## Adjustment of the density of TaCo6W (P-6m2) by variation of strain along [11-20] under uniaxial stress

The aim is to find the strain along [11-20] under uniaxial stress at which the density of TaCo6W (P-6m2) reaches 13.145 g/cm³, within 0.010 g/cm³. This is determined by calculations with PET-MAD-S 1.6 in UPET. No settings other than -1.2, 0, +1.2 and +2.4 % are accessible in the calculations.

At 0 %, the first calculation yielded 13.063 g/cm³. It is known that stretching a crystal usually lowers its density. Because the current value is too low, -1.2 % was chosen next, and it yielded 13.142 g/cm³. This is within the tolerance of the target, and the search was ended after two runs.